The task is to find the biaxial strain in the (100) plane that gives Si5SnC6 (C2) a density of 3.97 g/cm³. The result may differ from the target by 0.01 g/cm³. Each run uses PBEsol in VASP. The available settings are limited to 0, +0.8, +1.6 and +2.4 %.

At +1.6 %, the first run gives 4.01 g/cm³.

At this point the value is too high. The relevant fact is that stretching a crystal usually lowers its density. This points to +2.4 % as the next setting. The run gives 3.95 g/cm³.

The search ends without a match. The target 3.97 g/cm³ falls between the results of the neighbouring settings +1.6 % and +2.4 %. Neither lies within the tolerance. The best of the two is +2.4 %, at 3.95 g/cm³. Interpolating linearly, the target would be reached near +2.13 %.